## Target Young's modulus in crystals that contain tin

This search looks for a Young's modulus of 193 GPa, within 10 GPa, among 14 crystals that contain tin. Each candidate is calculated in turn, using MACE-MPA-0 in MACE 0.3.16. Below is the formation energy for each candidate. These values come from earlier calculations.

```
candidate              formation energy (eV/atom)
Si5Ge5Sn2 (P3m1)                            0.080
Ge2Sn2Pb3C3 (P3m1)                          0.819
CuSnO2 (I4mm)                              -1.031
Si2SnN4 (P2_1/m)                           -0.648
Ba3HfSn2O9 (Cmmm)                          -2.733
HfSiSn2O8 (P-1)                            -2.361
ZnSnTeC (R3m)                               0.436
NbSn3S8 (R-3m)                             -0.511
SnSiO4 (P2_12_12)                          -2.132
NiCu4AgSn2 (Pm)                             0.011
SiSnSe4 (I-4)                              -0.386
Hf4Si2GeSnO16 (P-4m2)                      -2.985
Fe3Mo3Sn2 (P-6m2)                           0.170
SnO2 (fluorite)                            -1.608
```

In earlier results for crystals that contain tin, the formation energy and the Young's modulus mostly move in opposite directions. A higher formation energy points to a lower Young's modulus. This guides the search.

Candidate 1 is ZnSnTeC, with a result of 41 GPa.

The result is below the target. Next is SnO2, whose formation energy is lower, at -1.608 eV/atom. It gives 195 GPa.

This is the crystal the search looked for.